A target maximum zone-centre phonon frequency without LO shift among crystals of three elements

Target: a maximum zone-centre phonon frequency without LO shift of 795.09 cm⁻¹, within 20.00 cm⁻¹, among 12 crystals of three elements. Candidates were calculated one by one with PBEsol in VASP 6.6.1.

Earlier calculations give the volume per atom of each candidate:

| candidate | volume per atom (Å³) |
|---|---|
| SrZrO3 (P4/mbm) | 13.787 |
| In6AsP5 (Cm) | 25.838 |
| TiGeO3 (P4mm) | 12.350 |
| Rb4HfSe4 (P-43m) | 36.676 |
| MgTaO3 (cubic perovskite) | 12.485 |
| LuNbO4 (P2/c) | 11.670 |
| In2PN (Pmn2_1) | 19.834 |
| PtPb4O6 (R-3c) | 16.241 |
| CdGeN2 (P3m1) | 13.447 |
| LaAlSi (I4_1md) | 22.228 |
| Ca6TiO8 (Fm-3m) | 13.753 |
| TiAlCu2 (Heusler) | 13.233 |

Going by earlier results for crystals of three elements, candidates with a larger volume per atom should mostly have a lower maximum zone-centre phonon frequency without LO shift, so the choice is made on that basis.

1. The first candidate is PtPb4O6, with a maximum zone-centre phonon frequency without LO shift of 530.05 cm⁻¹.
2. The value is too low, so the next candidate, LuNbO4, has a smaller volume per atom (11.670 Å³). It yields 795.97 cm⁻¹.

So this is the one, and the search is complete after two runs.